Among 12 crystals with the zinc-blende structure, the one with a minimum direct gap of 5.594 eV is to be found, to within 0.100 eV. The candidates are calculated one at a time in GPAW with TASK. Before these calculations, the crystal structures had been relaxed with r2SCAN.

For all candidates, the mean atomic mass is known in advance. It is given in the table below.

| candidate | mean atomic mass (u) |
|---|---|
| ZnSe | 72.2 |
| MgTe | 76.0 |
| BN | 12.4 |
| BAs | 42.9 |
| SiGe | 50.4 |
| BP | 20.9 |
| AlSb | 74.4 |
| AlP | 29.0 |
| BSb | 66.3 |
| SiC | 20.0 |
| InSb | 118.3 |
| CdTe | 120.0 |

In earlier results for crystals with the zinc-blende structure, crystals with a higher mean atomic mass mostly showed a smaller minimum direct gap. Candidates are therefore picked with this trend in mind. The first candidate is BN, for which a minimum direct gap of 10.367 eV is obtained. The result lies above the target. For this reason MgTe is taken next, as its mean atomic mass is higher (76.0 u). A value of 4.790 eV is obtained. A straight line through the last two results puts the target at a mean atomic mass of about 66.8 u. Of the remaining candidates, BSb comes nearest, with 66.3 u, and gives 3.109 eV. With BSb, the search has moved away from the target, contrary to the rule of thumb. Mean atomic mass is thus only a rough guide, and further candidates are tried. A lower mean atomic mass should bring the value up, so AlP is chosen, with 29.0 u. Its result is 4.786 eV. The value is too low. The next candidate is therefore SiC, whose mean atomic mass of 20.0 u is lower, and 5.554 eV is found for it. Since the result is close enough to the target, 5.594 eV, this crystal is taken as the answer.